Suppose we need a crystal with a formation energy of -1.172 eV/atom, within 0.100 eV/atom, from a set of 12 crystals of four elements. Calculations with MACE-MPA-0+D3(BJ) in MACE are done for one candidate after another. The mean atomic mass of each candidate is already known and is listed below.

\begin{tabular}{lr}
\hline
candidate & mean atomic mass (u) \\
\hline
MgZnGa4O8 (F-43m) & 35.47 \\
NbAu3Te3Se (R3m) & 143.20 \\
LaScAl2O6 (P-3m1) & 33.38 \\
Si2GePbO8 (C2) & 38.67 \\
Li2SnTeO6 (R3) & 35.62 \\
Al2GaInP4 (Pmm2) & 45.30 \\
Sr2HfTiO6 (P4/mmm) & 49.76 \\
CsRbNi2Cl6 (P-6m2) & 54.85 \\
ZrAl2PbO6 (R32) & 44.84 \\
ZnCdSiO4 (Pmma) & 38.55 \\
WMo3Se4S4 (R3m) & 76.32 \\
ScAlGa2O6 (Cm) & 30.74 \\
\hline
\end{tabular}

The choice is guided by a trend seen in earlier results for crystals of four elements: a higher mean atomic mass mostly comes with a higher formation energy. For NbAu3Te3Se, the first candidate, the result is -0.194 eV/atom. The result is too high. Following the rule of thumb, we pick WMo3Se4S4, which has a lower mean atomic mass of 76.32 u, and obtain -0.819 eV/atom. Following a straight line through the previous two results leads to a mean atomic mass of about 38.55 u, so the next candidate is ZnCdSiO4, at 38.55 u. It gives -1.889 eV/atom. Joining the two most recent results by a straight line, the target should lie at a mean atomic mass of roughly 63.86 u. We therefore try CsRbNi2Cl6 (54.85 u) and obtain -1.392 eV/atom. Here the search comes to an end without success. According to the guiding rule and the values computed so far, the wanted crystal should have a mean atomic mass from 54.85 u to 76.32 u, but no untried candidate lies in that range. The nearest result was that of CsRbNi2Cl6, -1.392 eV/atom.